### Picking a crystal by its formation energy from crystals that contain palladium

Which of 11 crystals that contain palladium has a formation energy of -2.39 eV/atom, within 0.07 eV/atom? The formation energy is calculated with PBE+U in VASP, one candidate at a time. The mean atomic mass of each candidate, known beforehand, is listed below.

| candidate | structure | mean atomic mass (u) |
|---|---|---|
| Eu3Ag2Pd4Sb5 | Pmmn | 121.86 |
| Gd2MgPd2 | P4/mbm | 110.33 |
| YMn4Pd3O12 | Im-3 | 41.00 |
| Gd2Tm3Pd2Rh4 | Pbam | 131.43 |
| Na2CrPdF7 | Imma | 30.67 |
| GdPd2Ge | Pnma | 110.68 |
| Eu3Pd5Si | Imma | 112.90 |
| Rb4MnPd3F12 | Cmmm | 47.20 |
| EuIn4Pd | Cmcm | 119.61 |
| GdLu4In4Pd2 | Pbam | 139.02 |
| Gd2Pd3Si5 | Ibam | 77.42 |

Earlier results for crystals that contain palladium show that those with a higher mean atomic mass mostly have a higher formation energy. This guides the choice of candidates. The calculation for GdLu4In4Pd2, the first candidate, yields -0.69 eV/atom. The result is above the target. We move to a lower mean atomic mass and take Rb4MnPd3F12 (47.20 u), which gives -2.35 eV/atom. The crystal fits the target -2.39 eV/atom. The search is finished.